Which pressure gives ZrMoS4 (Cmmm) a density of 4.409 g/cm³, within 0.006 g/cm³? Runs with PET-OMAD-S in UPET 0.3.1 settle this. Restrict the search to 0, 1, 2 and 3 GPa, since these are the only settings at which runs can be carried out.

A first calculation at 0 GPa yields 4.324 g/cm³. So far the result is too low, and pressure raises the density. This points to 2 GPa, where we obtain 4.408 g/cm³. This falls within the tolerance, which ends the search.